Here we search 15 films with (010) faces that contain germanium for a density of states near the Fermi level of 0.575 states/eV per atom, allowing 0.030 states/eV per atom. The calculations use PBE in GPAW and treat one candidate at a time. Earlier calculations provide the mean nearest-neighbour distance of every candidate, which we collect here.

| candidate | crystal structure | film | mean nearest-neighbour distance (Å) |
|---|---|---|---|
| PtIrGe2(010) | Pmc2_1 | 6.3 Å | 2.4398 |
| HfPtGe2(010) | Pmn2_1 | 11.7 Å | 2.6313 |
| PtIrSiGe(010) | P2_1/m | 7.3 Å | 2.3981 |
| BaScSiGe(010) | – | 8 Å, Ge at the surface | 2.7531 |
| SiGe2Pb(010) | Pmn2_1 | 8.5 Å | 2.4866 |
| ZrTiGe2(010) | Amm2 | 3.9 Å | 2.6877 |
| NiPtGe2(010) | Pmc2_1 | 6.1 Å | 2.4201 |
| Zr2SiGe(010) | P2_1/m | 7.7 Å | 2.6037 |
| Pt4SiGe(010) | C2/m | 6.0 Å | 2.4385 |
| Pd2SiGe(010) | Pmc2_1 | 18.8 Å | 2.4721 |
| TiTaSiGe(010) | Cm | 5.4 Å | 2.5201 |
| YGe(010) | Cmcm | 5.4 Å | 2.8878 |
| W3Si4Ge2(010) | C2/m | 9.2 Å | 2.5534 |
| VGeO4(010) | Cmmm | 12.9 Å | 1.8713 |
| MoGe2(010) | Pnma | 5.2 Å | 2.5313 |

Among films with (010) faces that contain germanium, a larger mean nearest-neighbour distance has mostly gone together with a higher density of states near the Fermi level in earlier results. This helps us decide which candidate to try next.

We start the search with Pt4SiGe(010) and obtain 0.344 states/eV per atom. That lies below the target, so we look for a larger mean nearest-neighbour distance. The choice is HfPtGe2(010), whose mean nearest-neighbour distance is 2.6313 Å, and the result is 0.558 states/eV per atom. This is close enough to the target, so we have found the crystal in question.